Which of the crystals that contain zirconium has the wanted volume per atom

Using PBE in VASP 6.6.1, we calculate the volume per atom of 11 crystals that contain zirconium one by one until we find a volume per atom of 18.1 Å³ within 0.3 Å³. The following table gives the known mean atomic mass of each candidate.

```
candidate                   mean atomic mass (u)
NaZr4 (Pm-3m)                              77.58
ZrB2 (Pmmn)                                37.61
Zr2Pd2Te3 (P-3m1)                         111.16
Zr2Si (F-43m)                              70.18
ZrTiGe4 (Amm2)                             71.60
Zr3Si2 (P-3m1)                             65.97
ZrB (P6_3/mmc)                             51.02
Zr3H (P6_3mc)                              68.67
MgZr2O3 (Fmmm)                             42.46
Zr3NbTe2 (P6/mmm)                         103.63
ZrPdTe3 (cubic perovskite)                116.09
```

Previous results for crystals that contain zirconium indicate that the volume per atom is mostly larger when the mean atomic mass is higher. That helps us choose among the candidates. The first calculation, for Zr3Si2, gives 20.9 Å³. That is too high, so the next candidate has a lower mean atomic mass: ZrB, with 51.02 u. It gives 17.9 Å³. That makes it the crystal we set out to find.